Finding a target transverse speed of sound in crystals that contain cobalt

Which of 12 crystals that contain cobalt has a transverse speed of sound of 2.607 km/s, within 0.040 km/s? We calculate the transverse speed of sound one candidate at a time with MACE-MPA-0 in MACE. We already have the mean atomic mass for each crystal, listed below.

```
candidate,structure,mean atomic mass (u)
CoNiCu,I4mm,60
MnCoPdPt,Pmmm,104
CoPtW6,P4/mmm,170
CoPd5,C2/m,99
TiAl4Co,Amm2,36
Zr2Co3Os,R-3m,92
CoNi2Si4Ge2,Imm2,48
Co2NiRu,P-6m2,69
Co2Cu,P-3m1,60
Co2NiRuSi8,Cm,42
TiTaAl3Co3,R-3m,61
CoCuPd,P-3m1,76
```

Earlier results show a trend for crystals that contain cobalt. A higher mean atomic mass usually comes with a lower transverse speed of sound. We choose candidates with this in mind.

We calculate Zr2Co3Os first and get 2.418 km/s. Too low. Next is CoCuPd, whose mean atomic mass is lower, at 76 u. The result is 2.627 km/s. That is the crystal we were after. The search ends.